## Dependence of the minimum direct gap of GaIn3Se3S (P3m1) on biaxial strain in the (0001) plane

This entry determines the biaxial strain in the (0001) plane at which the minimum direct gap of GaIn3Se3S (P3m1) reaches 0.698 eV, within 0.020 eV, using PBE+D3(BJ) calculations in GPAW 26.7.0. The data cover the settings -1, -0.5, 0, +0.5 and +1 % and no others.

The first run, at 0 %, gives 0.507 eV. Since one run cannot show the direction, a second is made at -0.5 % after this low value. It returns 0.598 eV. The last two runs, joined by a straight line, point to roughly -1.05 %. -1 % is the closest setting available and yields 0.690 eV. The search is complete after three runs, since the result lies within the tolerance.